# Which share of Se replaced by S brings ZnSe (zinc blende) to the set entropy at 298 K

Goal: find the share of Se replaced by S at which the entropy at 298 K of ZnSe (zinc blende) reaches 32.7 J/(K·mol of atoms), within 0.3 J/(K·mol of atoms). Calculations with PBEsol in VASP answer this. Calculations are available at 0, 25, 50, 75 and 100 % and at no other settings.

First run at 100 % gives 29.3 J/(K·mol of atoms).

The first run used an extreme setting and gave a value that is too low, so only settings on one side remain. Next is 50 %, which gives 32.8 J/(K·mol of atoms).

Close enough to 32.7 J/(K·mol of atoms), and the search stops here.

Exactly 32.7 J/(K·mol of atoms) would need about 51.4 %, interpolated between the runs.